We searched 11 crystals of space group P-3m1 for one with an elastic constant C11 of 294.1 GPa (within 10.0 GPa). Candidates were calculated one after another with PET-MAD-S 1.6 in UPET. From earlier calculations we had the following values of volume per atom for the candidates.

```
candidate   volume per atom (Å³)
Rb4VGaF12                 16.448
SrMg2P2                   23.223
Cs2TiWI6                  37.190
SrAl2GaSi                 23.254
In2CuAu                   20.489
Lu2ScCd9                  22.237
SrCaCd4Sb4                29.795
Ba2ZrHfTe6                34.672
Ba3ZrSn2O9                14.356
GeSn                      29.465
Zr3Mo3C2N4                11.694
```

The choice followed earlier results for crystals of space group P-3m1, in which a larger volume per atom was mostly accompanied by a lower elastic constant C11.

We started with SrAl2GaSi, which gave 98.8 GPa. Since the result was too low, we chose Ba3ZrSn2O9, with a smaller volume per atom (14.356 Å³). Its result was 289.0 GPa. So this was the crystal in question, found after two runs.